### Search among crystals of space group P6_3/mmc for a crystal with a set maximum zone-centre phonon frequency without LO shift

It is to be found which of 12 crystals of space group P6_3/mmc reaches a maximum zone-centre phonon frequency without LO shift of 208 cm⁻¹ to within 20 cm⁻¹. For this, PBE calculations in VASP are run on one candidate at a time.

Values of mean nearest-neighbour distance from earlier calculations are given below for each candidate.

| candidate | mean nearest-neighbour distance (Å) |
|---|---|
| LiBeSb | 2.621 |
| Mg2In2O5 | 2.041 |
| AlAuS2 | 2.340 |
| NaNbS2 | 2.589 |
| SrReH9 | 1.781 |
| InCuSe2 | 2.399 |
| SrAuAs | 2.870 |
| AlAuO2 | 1.989 |
| InCuO2 | 1.942 |
| Pd | 2.781 |
| K3Bi | 3.633 |
| Zn2In2O5 | 2.043 |

Among crystals of space group P6_3/mmc, a larger mean nearest-neighbour distance has mostly been found together with a lower maximum zone-centre phonon frequency without LO shift in earlier results. The choice of the next candidate is guided by this. A first calculation was made for SrReH9, giving 2096 cm⁻¹. Since the result was too high, K3Bi was chosen next for its larger mean nearest-neighbour distance of 3.633 Å. A value of 118 cm⁻¹ was obtained. Since the result was too low, SrAuAs was chosen next for its smaller mean nearest-neighbour distance of 2.870 Å. A value of 151 cm⁻¹ was obtained. To bring the result up, a candidate with a smaller mean nearest-neighbour distance is needed. The next calculation is for Pd, with a mean nearest-neighbour distance of 2.781 Å, and gives 212 cm⁻¹. The target of 208 cm⁻¹ is met by this crystal, so the search is ended here.